Search over strain along [010] under uniaxial stress for Al2O3 (C2/m). Target band gap: 4.13 eV within 0.01 eV. Each run is a PBEsol calculation in Quantum ESPRESSO. Geometry relaxation was done separately, using PBE. The choice is limited to 0, +1.5, +3 and +4.5 %. Runs at other settings are not possible.

The first run is at 0 %. It gives 4.35 eV. Run one was at an extreme setting. The value was above the target. Only one direction is left to search. +3 % was tried next. Result: 4.20 eV. By a straight line through the last two results, the target lies near +4.4 %. +4.5 % is the closest setting available. It yields 4.13 eV. The value is within the tolerance. The target was 4.13 eV. Runs made: three runs.